One candidate at a time, r2SCAN calculations in VASP give the ionisation energy of 10 films with (110) faces that contain oxygen, until one reaches 2.19 eV within 0.20 eV.

The table below collects the mean nearest-neighbour distance of all candidates, as obtained in earlier calculations.

<table>
<tr><th>candidate</th><th>crystal structure</th><th>film</th><th>mean nearest-neighbour distance (Å)</th></tr>
<tr><td>TaAlO4(110)</td><td>I4_1md</td><td>4.6 Å</td><td>1.84</td></tr>
<tr><td>ZrHfO4(110)</td><td>I4_1/a</td><td>3.6 Å</td><td>1.98</td></tr>
<tr><td>BaO2(110)</td><td>I4/mmm</td><td>8.0 Å</td><td>1.89</td></tr>
<tr><td>PbO2(110)</td><td>rutile</td><td>10.6 Å</td><td>2.13</td></tr>
<tr><td>SnO2(110)</td><td>rutile</td><td>13.5 Å</td><td>2.03</td></tr>
<tr><td>K2O(110)</td><td>antifluorite</td><td>4.5 Å</td><td>2.57</td></tr>
<tr><td>HfSiO4(110)</td><td>I4_1/amd</td><td>7.0 Å</td><td>1.71</td></tr>
<tr><td>ZrO2(110)</td><td>I4_1/amd</td><td>7.1 Å</td><td>2.00</td></tr>
<tr><td>ZnO(110)</td><td>rock salt</td><td>9.0 Å</td><td>2.05</td></tr>
<tr><td>Ba2YTaO6(110)</td><td>Fm-3m</td><td>11.9 Å</td><td>2.16</td></tr>
</table>

Among films with (110) faces that contain oxygen, a larger mean nearest-neighbour distance mostly goes with a lower ionisation energy, according to earlier results. This guides the choice of candidates.

1. First calculated is HfSiO4(110). Its ionisation energy comes out as 8.20 eV.
2. Too high. The next candidate, K2O(110), has a larger mean nearest-neighbour distance of 2.57 Å and gives 2.27 eV.

The result is close enough to the target, and the search stops at this crystal.